### Progress on screening crystals of space group Fm-3m by band gap

The aim here is to find, among 8 crystals of space group Fm-3m, one with a band gap of 4.601 eV to within 0.200 eV. Each candidate gets its own HSE06@PBE calculation in GPAW 26.7.0, one after the other. For the geometry, we relied on structures relaxed earlier with PBEsol.

For guidance we have the mean atomic mass of all candidates, as follows:

| candidate | mean atomic mass (u) |
|---|---|
| KSbF6 | 34.36 |
| ZrSnPb2O6 | 72.03 |
| Sr2CaWO6 | 49.52 |
| CsKCd2Cl6 | 60.95 |
| Sr2CaMoO6 | 40.73 |
| Cs2SiF6 | 45.32 |
| Ba2ZnMoO6 | 53.20 |
| Rb2SnBr6 | 85.45 |

We lean on earlier results for crystals of space group Fm-3m, in which a higher mean atomic mass mostly goes together with a smaller band gap. Starting with ZrSnPb2O6, we get a band gap of 3.675 eV. The value is too low, so we went for CsKCd2Cl6, which has a lower mean atomic mass of 60.95 u. It gives 3.081 eV. The rule of thumb did not hold for CsKCd2Cl6, whose result is further from the target. Other factors besides the mean atomic mass play a part, so we keep going. To bring the value up to the target, we chose a crystal with a lower mean atomic mass, namely Sr2CaWO6 at 49.52 u. The result is 4.657 eV. This is the one we were looking for, found after three runs.